The aim is a band gap of 4.23 eV (tolerance 0.01 eV) for PbF2 (P2_12_12_1), to be reached by adjusting the shear strain between [100] and [010]. All runs are carried out with Quantum ESPRESSO at the PBE level. The calculations were performed on structures previously relaxed at the PBEsol level. The available settings are restricted to 0, +2.25, +4.5 and +6.75 %.

At 0 %, a value of 4.25 eV is obtained. The first run was made at an extreme of the available settings, and the value obtained was too high. Only the settings on one side therefore remain, and +4.5 % is taken next. It gives 4.18 eV. A linear estimate from the last two results places the target near +1.3 %. The closest setting available is +2.25 %, which yields 4.22 eV. Agreement with the target within the tolerance is reached, and the search is closed, three runs having been made.